For ScS (rock salt), I want the biaxial strain in the (111) plane that puts the Fermi velocity at 6.85 ×10⁵ m/s, within 0.02 ×10⁵ m/s. The runs use PBE in VASP. The available settings are 0, +1.5, +3 and +4.5 %, and I have no runs between them.

I start at +4.5 %, which gives 6.78 ×10⁵ m/s. The first run uses the setting at one end of the range and gives a value that is too low. Only settings on one side remain, so +1.5 % comes next. It gives 6.95 ×10⁵ m/s. Drawing a straight line through the last two results, I expect the target at about +3.3 %. At +3 %, the nearest setting, I get 6.86 ×10⁵ m/s. This is within the tolerance, so I stopped after three runs.